### Selection by Fermi velocity from crystals of space group C2/m that contain gold

This entry searches 8 crystals of space group C2/m that contain gold for a Fermi velocity of 12.773 ×10⁵ m/s within 0.400 ×10⁵ m/s, calculating one candidate at a time by PBEsol in VASP. Known beforehand is the mean atomic mass of each candidate. It is listed here.

\begin{tabular}{lr}
\hline
candidate & mean atomic mass (u) \\
\hline
AuSe & 137.97 \\
CoAgAu2 & 140.19 \\
NiAu & 127.83 \\
Au3Pt & 196.50 \\
AgAu3 & 174.69 \\
FeAu3 & 161.69 \\
Au & 196.97 \\
CoAu2Rh & 138.95 \\
\hline
\end{tabular}

For crystals of space group C2/m that contain gold, earlier results show that a higher Fermi velocity mostly comes with a higher mean atomic mass. This guides my choice among the candidates. Beginning with AuSe, I get 5.265 ×10⁵ m/s. The value falls short of the target. Next comes Au3Pt, with a higher mean atomic mass of 196.50 u, and it gives 7.516 ×10⁵ m/s. The result stays under the target, so the next candidate should have a higher mean atomic mass. For Au, with 196.97 u, I get 12.572 ×10⁵ m/s. This is the crystal I was looking for.